Task: find the biaxial strain in the (110) plane that gave ThSb2 (P4/nmm) a volume per atom of 28.928 Å³, to within 0.050 Å³. The calculations were done with PBEsol in the unnamed code. Calculations were limited to the settings -0.75, 0, +0.75 and +1.5 %.

A first run was made at 0 %. It gave 28.588 Å³.

The result so far was too low. Since stretching a crystal usually gives it more volume, the next run used +0.75 %, which gave 28.908 Å³.

This was within the tolerance of the target, and the search ended after two runs.